Picking one of the crystals of space group Pmn2_1 by its density

Out of 12 crystals of space group Pmn2_1, we wanted the one whose density is 4.955 g/cm³, give or take 0.200 g/cm³. Each candidate was calculated in turn with MACE-MPA-0, using MACE.

The table below gives the mean atomic mass of each candidate, which was known in advance.

| candidate | mean atomic mass (u) |
|---|---|
| AgIrGe2 | 111.34 |
| CuAgAs2S2 | 64.23 |
| Al2PCl | 30.10 |
| Ti2SiGe | 49.11 |
| LaTi2AlO6 | 35.76 |
| AgAuPdSn | 132.49 |
| Ti2Pt2SiGe | 97.77 |
| Zn2TeSe | 84.33 |
| TiCo2MoSi2 | 52.98 |
| TiNbO4 | 34.13 |
| NiRuGe2 | 76.26 |
| CoAgSn2 | 101.06 |

Earlier results for crystals of space group Pmn2_1 show that those with a higher mean atomic mass mostly have a higher density. That gives a sensible way to choose which candidate to try. For the first run I took Zn2TeSe, and the result is 5.262 g/cm³. That is too high, so the next candidate should have a lower mean atomic mass: NiRuGe2, with a mean atomic mass of 76.26 u. It gives 8.721 g/cm³. Against expectation, the result for NiRuGe2 is further from the target. The mean atomic mass is evidently not the whole story, so the search continues. Since the result exceeds the target, the next candidate has a lower mean atomic mass. This is TiNbO4 (34.13 u), which gives 4.926 g/cm³. This crystal is the answer, since its result is within the tolerance of the target.